# Worked example: choosing from crystals of space group Immm by mean nearest-neighbour distance

Which of 12 crystals of space group Immm has a mean nearest-neighbour distance of 2.77 Å, to within 0.01 Å? The mean nearest-neighbour distance is calculated with r2SCAN in the unnamed plane-wave code, one candidate at a time. We start from the following table, which gives the known mean atomic mass of each candidate.

```
candidate  mean atomic mass (u)
La2TaN3O                     74
ZrTiGe2O8                    34
Y2TaN3O                      60
Zr4GeO10                     40
Zr2TiO6                      36
NaLiCu2O2                    32
Sc2TaN3O                     47
Cd3Se2S                      88
Li3RuC4                      21
HfTi2C3                      52
Mg2NiO3                      26
Sr2FeO3                      47
```

For crystals of space group Immm, earlier results indicate that the mean nearest-neighbour distance is mostly larger where the mean atomic mass is higher. We let this steer the search.

For the first candidate, La2TaN3O, we obtain a mean nearest-neighbour distance of 2.15 Å. Since the value is too low, we choose Cd3Se2S, with a higher mean atomic mass of 88 u, and obtain 2.77 Å. This crystal is therefore the one we wanted, found after two runs.